At what uniaxial strain along x does the volume per atom of Zr (hcp) come to 23.01 Å³, within 0.07 Å³? The runs below, done with PBE in the unnamed plane-wave code, answer this. I should say that runs are possible at -3, -1.5, -0.5, 0, +0.5, +1, +1.5, +2, +2.5 and +3 % and at nothing in between.

I started at 0 %, which gave 23.40 Å³. The value so far is too high. Since stretching a crystal usually gives it more volume, the next setting belongs on the side that corrects this, so I tried -1.5 %, which gives 23.05 Å³. This result is close enough to 23.01 Å³, so no further runs are needed. The search took two runs in total.